The aim here is to find the share of Si replaced by Ge at which Si (diamond) has a Debye temperature of 462.31 K, to within 20.00 K. The runs were done with PBE in GPAW. Bear in mind that we can only look at 0, 25, 50, 87.5 and 100 %, since those are the settings for which runs can be done here.

The first run, at 87.5 %, gives 349.35 K.
That is too low, and one run alone does not show which way to move, so a second run was made at 25 %. It gives 519.93 K.
A straight-line estimate through the last two runs lands at about 46 %. Since 50 % is the nearest available setting, that was run next, giving 449.01 K.
That is close enough to the target of 462.31 K, and the search ends.